11 films with (100) faces. Looking for a work function of 4.18 eV (within 0.05 eV). One calculation per candidate, PBE in CP2K 2026.2.

The table lists the mean nearest-neighbour distance for each candidate. These values come from earlier calculations.

\begin{tabular}{lrrr}
\hline
candidate & crystal structure & film & mean nearest-neighbour distance (Å) \\
\hline
Pd3Sn2Bi(100) & – & 9 Å, Bi at the surface & 2.742 \\
MoGe2(100) & Pnma & 9.5 Å & 2.611 \\
LaPdRuSn2(100) & I-4m2 & 4.5 Å & 2.646 \\
Zr2TiCoSi4(100) & – & 7 Å, Co at the surface & 2.457 \\
CoPdSi2(100) & P2\_1 & 13.8 Å & 2.388 \\
IrO2(100) & rutile & 6.8 Å & 1.961 \\
Ti3AlSi2(100) & – & 10 Å, Al at the surface & 2.479 \\
ZrTi2Si3(100) & – & 11 Å, Zr at the surface & 2.678 \\
NbAs(100) & I4\_1md & 3.4 Å & 2.540 \\
ZrNiSi2(100) & Pmn2\_1 & 5.8 Å & 2.451 \\
NiSi(100) & Pnma & 13.0 Å & 2.290 \\
\hline
\end{tabular}

For films with (100) faces, a larger mean nearest-neighbour distance mostly goes with a smaller work function. That is from earlier results. We use it to pick the next candidate.

Started with NiSi(100). Got 4.78 eV.

Too high. Next comes ZrNiSi2(100), whose mean nearest-neighbour distance is larger at 2.451 Å. Its result is 4.27 eV.

From the last two results, a straight line points to a mean nearest-neighbour distance of about 2.479 Å. Ran Ti3AlSi2(100) (2.479 Å): 3.10 eV.

Too low a result points to a smaller mean nearest-neighbour distance, and Zr2TiCoSi4(100), at 2.457 Å, is calculated next, yielding 4.14 eV.

This is the one. We stop here.